The question was which of 10 films that contain tellurium had a minimum direct gap of 2.099 eV, within 0.100 eV. We calculated the minimum direct gap one candidate at a time, with PBE in VASP. Each candidate had a mean nearest-neighbour distance from previous calculations. These values are listed below.

```
candidate            crystal structure    film  mean nearest-neighbour distance (Å)
MgPbTeSe(11-20)                    R3m   8.5 Å                                 2.71
Na2TeO3(100)                      Pma2  10.6 Å                                 2.07
Cd3TeSeS(010)                     Imm2  11.1 Å                                 2.63
ZnCdTe2(11-20)                     R3m   9.0 Å                                 2.69
TeO2(010)                   P2_12_12_1  10.2 Å                                 1.89
Mg2Zn2HgTe5(11-20)                 R3m   9.1 Å                                 2.71
RuTe2(001)                        Pa-3   6.5 Å                                 2.59
GeSn2Te2Se(11-20)                 P3m1   6.5 Å                                 2.74
PtBiTe(001)                      P2_13   6.8 Å                                 2.71
Zn3Cd2Te3Se2(11-20)                R3m   4.4 Å                                 2.55
```

For films that contain tellurium, earlier data linked mean nearest-neighbour distance and minimum direct gap. A larger mean nearest-neighbour distance mostly came with a smaller minimum direct gap. That guided which candidate we tried.

The search began with RuTe2(001), which gave 0.348 eV.

The value fell short, so we moved to a smaller mean nearest-neighbour distance. Na2TeO3(100), at 2.07 Å, gave 3.126 eV.

Above the target. A crystal with a larger mean nearest-neighbour distance was needed. We took Zn3Cd2Te3Se2(11-20) (2.55 Å), which gave 2.112 eV.

This was the crystal we were looking for. The search stopped.